Among 8 crystals that contain tellurium, the workflow searches for one with a band gap of 0.4 eV within 0.1 eV. The band gap is obtained from PBEsol+D3(BJ) calculations in Quantum ESPRESSO, one candidate at a time. The crystal structures used here were relaxed beforehand with PBEsol.

Each candidate's mean atomic mass is already known. The table below lists these values.

\begin{tabular}{lrr}
\hline
candidate & structure & mean atomic mass (u) \\
\hline
HgZnTe2 & R3m & 130.29 \\
HgZnTe2 & P4/mmm & 130.29 \\
Hg4TeSe3 & Pmm2 & 145.86 \\
MgHgTe2 & P4/mmm & 120.02 \\
MgCdTeSe & P3m1 & 85.82 \\
Cd4TeSe3 & Pmm2 & 101.77 \\
Zn4TeSe3 & Pmm2 & 78.25 \\
Mg4Te2SeS & Cm & 57.93 \\
\hline
\end{tabular}

Among crystals that contain tellurium, a higher mean atomic mass has mostly gone with a smaller band gap in earlier results. This trend guides the choice of candidates.

1. The first crystal to be calculated is Mg4Te2SeS, and the result is 1.8 eV.
2. Since the value is too high, a candidate with a higher mean atomic mass is chosen next. This is MgHgTe2, whose mean atomic mass is 120.02 u, and its result is 0.0 eV.
3. By a straight line through the two latest results, the target lies near a mean atomic mass of 106.22 u. So next is Cd4TeSe3, at 101.77 u: 0.3 eV.

The target of 0.4 eV is met by Cd4TeSe3, with a calculated value of 0.3 eV.